The in-plane stress of ZrHfAs4 (Pmn2_1) as a function of biaxial strain in the (100) plane

Using LDA in VASP 6.6.1, we look for the biaxial strain in the (100) plane at which ZrHfAs4 (Pmn2_1) reaches an in-plane stress of 3.86 GPa, allowing a deviation of 0.70 GPa. Runs exist for -3, -1.5, +1.5 and +3 % and for no other settings, so the question has to be answered on this grid.

A first calculation at +3 % yields 6.84 GPa. Our current result is too high. We know from physics that more stretching needs more tensile stress. This points to −1.5 % as the next setting, and the calculation gives −3.82 GPa. From a straight line through the two latest points, the target should lie near +1.7 %. The closest setting available, +1.5 %, yields 3.56 GPa. This is within the tolerance of the target, so the search ends here.